We want to find the share of Ge replaced by Si at which Ge3Sn3N8 (Imm2) has a density of 6.8 g/cm³, within 0.1 g/cm³. The runs are done with HSE06, using the unnamed code. We should keep in mind that runs can only be made at the following settings: 0, 33.3, 66.7 and 100 %.

We begin at 100 % and obtain 6.2 g/cm³. The first run used a setting at one end of the available range, and its value came out too low. Only settings on one side remain, so the next run uses 66.7 %. It gives 6.5 g/cm³. If we draw a straight line through the last two points, it meets the target near 33 %. We take 33.3 %, the closest setting we have, and obtain 6.8 g/cm³. With this the target of 6.8 g/cm³ is reached within the tolerance, and the search ends after three runs.